Finding a crystal with the wanted density of states near the Fermi level among crystals of space group P6/mmm that contain boron

Among 9 crystals of space group P6/mmm that contain boron, we want one whose density of states near the Fermi level comes to 0.125 states/eV per atom, within 0.010 states/eV per atom. Calculations run one candidate at a time with LDA in SIESTA. For each candidate, the mean nearest-neighbour distance from earlier calculations is as follows.

```
candidate,mean nearest-neighbour distance (Å)
ScB2,2.0247
TaB2,1.9833
NbB2,1.9926
MnB2,1.8808
VB2,1.8998
ZrB2,2.0461
MoB2,1.9528
MgB2,2.0009
HfB2,2.0224
```

Among crystals of space group P6/mmm that contain boron, a larger mean nearest-neighbour distance has mostly gone with a lower density of states near the Fermi level in earlier results. We use that to guide the choice.

First up is TaB2, with a density of states near the Fermi level of 0.307 states/eV per atom. Being too high, this points towards a larger mean nearest-neighbour distance. The candidate ZrB2, with a mean nearest-neighbour distance of 2.0461 Å, gives 0.102 states/eV per atom. Following a straight line through the two latest results, we aim for a mean nearest-neighbour distance of about 2.0391 Å. That points to ScB2 (2.0247 Å), which gives 0.302 states/eV per atom. The search stops here without a match. Going by the results so far and the rule that guided the search, the crystal we are after should have a mean nearest-neighbour distance between 2.0247 Å and 2.0461 Å, but none of the candidates not yet tried falls in that range. The closest result came from ZrB2, at 0.102 states/eV per atom. This took three runs in total.